Screening crystals that contain cobalt for a target longitudinal speed of sound

The aim is to find which of 9 crystals that contain cobalt has a longitudinal speed of sound of 5.454 km/s, within 0.080 km/s. The longitudinal speed of sound is calculated for one candidate at a time with PBEsol in the unnamed plane-wave code.

Each candidate's mean atomic mass is known beforehand and is given in the table below.

<table>
<tr><th>candidate</th><th>structure</th><th>mean atomic mass (u)</th></tr>
<tr><td>LiSc2Co</td><td>Heusler</td><td>38.95</td></tr>
<tr><td>Nb3Co2Cu</td><td>P4/mmm</td><td>76.69</td></tr>
<tr><td>CoPt7</td><td>Fm-3m</td><td>178.06</td></tr>
<tr><td>CoGe2</td><td>I4/mcm</td><td>68.06</td></tr>
<tr><td>LiCoIrSi</td><td>R-3m</td><td>71.54</td></tr>
<tr><td>Ta2Co</td><td>I4/mcm</td><td>140.28</td></tr>
<tr><td>ZrCoBC</td><td>P4/nmm</td><td>43.24</td></tr>
<tr><td>Ti4Co4SbAs3</td><td>P-43m</td><td>64.48</td></tr>
<tr><td>Al4Co3Ni2Ru3</td><td>P2/m</td><td>58.78</td></tr>
</table>

The candidates are crystals that contain cobalt. For such crystals that contain cobalt, earlier results link a higher mean atomic mass with a lower longitudinal speed of sound in most cases. The choice relies on this link.

The first candidate is CoGe2, with a longitudinal speed of sound of 5.581 km/s. The result is too high, so the next candidate has a higher mean atomic mass: LiCoIrSi, at 71.54 u. It gives 5.947 km/s. The rule of thumb fails for LiCoIrSi, whose result lies further from the target. The mean atomic mass is thus not decisive on its own, and further candidates are calculated. Since the value is above the target, a crystal with a higher mean atomic mass is chosen next. This is Nb3Co2Cu (76.69 u), which gives 5.509 km/s. This crystal meets the target, which ends the search.